I search 11 crystals that contain zirconium for a longitudinal speed of sound of 6.7 km/s, within 0.1 km/s. Each candidate gets its own r2SCAN calculation in the unnamed plane-wave code.

Earlier calculations give the mean nearest-neighbour distance for each candidate, listed below.

| candidate | mean nearest-neighbour distance (Å) |
|---|---|
| Ce3ZrO8 (Pm-3m) | 2.275 |
| La4Zr3HfO14 (R-3m) | 2.164 |
| Zr2TiTaN4 (P4/mmm) | 2.230 |
| ZrHfO4 (I-4m2) | 2.066 |
| ZrTi2NbN4 (P4mm) | 2.115 |
| ZrNbSi2 (R-3m) | 2.610 |
| Zr2SnC (P6_3/mmc) | 2.511 |
| Zr2HfNbN4 (I-4m2) | 2.249 |
| ZrMo3N4 (P-6m2) | 2.191 |
| ZrTiCu (P4/nmm) | 2.706 |
| ZrNb2MoN4 (P-6m2) | 2.192 |

I let earlier results for crystals that contain zirconium guide the choice. In those, the longitudinal speed of sound is mostly lower where the mean nearest-neighbour distance is larger.

1. The first candidate is ZrTiCu, with a longitudinal speed of sound of 5.1 km/s.
2. Too low, so I move to a smaller mean nearest-neighbour distance. Ce3ZrO8 has 2.275 Å and comes out at 6.8 km/s.

It falls within the tolerance, so this crystal is the one, found after two runs.